**Search over biaxial strain in the (010) plane for a given volume per atom of Rb2K3Cl5 (C2/m)**

For Rb2K3Cl5 (C2/m), the biaxial strain in the (010) plane is varied until the volume per atom is within 0.1 Å³ of 26.8 Å³. The runs use WC in SIESTA. No runs can be made at settings other than -1.2, 0, +1.2 and +2.4 %.

A first run at +2.4 % yields 27.5 Å³. The value so far is too high. Since stretching a crystal usually gives it more volume, the next setting is +1.2 %, which gives 27.1 Å³. Fitting a straight line to the last two results puts the target near +0.3 %. The run is made at 0 %, the nearest available setting, giving 26.8 Å³. This meets the target within the tolerance. The search ends after three runs.